Adjusting pressure to set the volume per atom of Ti2Ga (P6_3/mmc)

The aim is to find the pressure at which the volume per atom of Ti2Ga (P6_3/mmc) equals 15.6 Å³ to within 0.1 Å³. Calculations were performed with PBEsol in GPAW. The computed settings are restricted to 0, 2.5, 5 and 7.5 GPa.

The search starts at 7.5 GPa, with a result of 14.8 Å³. The value obtained so far is too low, and pressure lowers the volume per atom. The search therefore moved to 5 GPa, where the result is 15.1 Å³. Drawing a straight line through the last two points places the target at about 0.8 GPa. The run at 0 GPa, the nearest available setting, gives 15.6 Å³. The result agrees with the target of 15.6 Å³ within the tolerance, so no further runs were made.

The runs are collected below in the order in which they were made.

| pressure (GPa) | volume per atom (Å³) |
|---|---|
| 7.5 | 14.8 |
| 5 | 15.1 |
| 0 | 15.6 |